Which of 10 crystals that contain indium has a longitudinal speed of sound of 4.7 km/s, within 0.1 km/s? We calculated the longitudinal speed of sound for one candidate at a time with PET-MAD-S 1.6 in UPET 0.3.1. Each candidate's mean atomic mass, already known, is given below.

| candidate | mean atomic mass (u) |
|---|---|
| AlInSbAs (Pmm2) | 84.62 |
| Al4GaInN6 (Cm) | 31.38 |
| Ga3In3Sb5As (Cm) | 103.11 |
| In5As3P2 (Imm2) | 86.08 |
| Nb6AlIn (Pm-3) | 87.40 |
| Al2In4Sb5P (P3m1) | 96.08 |
| In2TeS (Cm) | 97.32 |
| AlInSbP (P3m1) | 73.63 |
| GaInAu2S6 (P1) | 77.08 |
| GaIn2AsP2 (P3m1) | 72.71 |

The choice is guided by earlier results for crystals that contain indium: in these, a higher mean atomic mass usually comes with a lower longitudinal speed of sound. The search starts with Al4GaInN6, giving 8.6 km/s. That is too high, so next is a crystal with a higher mean atomic mass: GaInAu2S6, at 77.08 u. It gives 3.0 km/s. The value is too low, so the next candidate, GaIn2AsP2, has a lower mean atomic mass (72.71 u). It yields 4.7 km/s. This meets the target of 4.7 km/s, so it is the crystal in question.